Here I looked for the biaxial strain in the (0001) plane that gives IrRu (P-3m1) a volume per atom of 13.94 Å³, allowing a deviation of 0.03 Å³. All runs used MACE-MPA-0 in MACE 0.3.16. Keep in mind that we can only run the calculations at -3, -2, -1 and 0 %, so the answer has to be one of those settings.

I started at 0 %, which gives 14.13 Å³. The current result is too high, and stretching a crystal usually gives it more volume. Putting those two together, the next setting to try was -2 %. It gave 13.78 Å³. Drawing a straight line through the last two results puts the target at roughly -1.1 %. The closest setting I could use is -1 %, and it gives 13.95 Å³. This result is within the tolerance, which ends the search.